For Ag12Sn3Sb (Pmm2), which strain along [100] under uniaxial stress gives a mean nearest-neighbour distance of 2.875 Å within 0.003 Å? Calculations with PBEsol in VASP answer this. The calculations cover -4.5, -3, -1.5 and 0 %. No other settings are available.

The first run is at 0 %. It gives 2.918 Å. It is known that stretching a crystal usually moves its atoms apart. The value is too high, so −1.5 % is the next setting. It gives 2.898 Å. By a straight line through the last two results, the target lies at about −3.2 %. Closest setting: −3 %. It gives 2.875 Å. This falls within the tolerance, and the search is done.